## Searching among crystals of space group P4mm for a target Fermi velocity

The search covers 11 crystals of space group P4mm, of which one with a Fermi velocity of 5.6 ×10⁵ m/s, to within 0.2 ×10⁵ m/s, is required. Each candidate is calculated individually with r2SCAN in GPAW. These calculations start from structures that had already been relaxed with PBEsol.

For each candidate, the mean atomic mass is already available and is listed below.

```
candidate  mean atomic mass (u)
NbW2Mo                      139
TaNbW2                      160
Ti2CuRu                      65
PtIrSiGe                    122
NiPdSi2                      55
TiAlCoRh                     59
AlGaNiRu                     64
TiVMnRu                      64
TiVMnFe                      52
Ti2CoCu                      55
CoNiSiGe                     55
```

Earlier results for crystals of space group P4mm show that those with a higher mean atomic mass mostly have a higher Fermi velocity, and this guides the choice of candidates.

The search begins with TiVMnRu, whose Fermi velocity is calculated to be 4.6 ×10⁵ m/s. Since the value falls short of the target, the next candidate should have a higher mean atomic mass. The choice falls on Ti2CuRu (65 u), which gives 2.9 ×10⁵ m/s. The result for Ti2CuRu has moved away from the target, contrary to the rule of thumb, which indicates that the mean atomic mass is not the only factor involved. The search nonetheless continues. To raise the result, the search moves to a higher mean atomic mass, selecting PtIrSiGe (122 u). The value obtained is 5.7 ×10⁵ m/s. This crystal thus satisfies the criterion, and the search ends here.